The task is to pick out, from 10 single layers, a crystal whose electron affinity is 5.6 eV within 0.1 eV. Candidates are run one after another with PBE in GPAW 26.7.0. Geometries: taken from a prior relaxation with PBEsol.

Table of band gaps for the candidates, taken from earlier calculations:

| candidate | band gap (eV) |
|---|---|
| ZrHf2Se2S4 | 0.8 |
| Li3Ga2InS6 | 2.5 |
| Sc2Sb2Te3S3 | 0.9 |
| Zr2HfS6 | 1.0 |
| GaIn5Te4Se2 | 1.6 |
| SnSe2 | 0.8 |
| YSbS3 | 1.9 |
| HfSn3Se8 | 0.3 |
| Zr4Se3S5 | 0.6 |
| BePS3 | 2.1 |

Within single layers, earlier results suggest that a larger band gap mostly means a smaller electron affinity. Candidates picked with that in mind.

Began with Zr4Se3S5 and got 5.3 eV.

The value is too low, so the next pick has a smaller band gap. HfSn3Se8, with 0.3 eV, gives 5.6 eV.

This is the crystal sought (target 5.6 eV). Search stopped after two runs.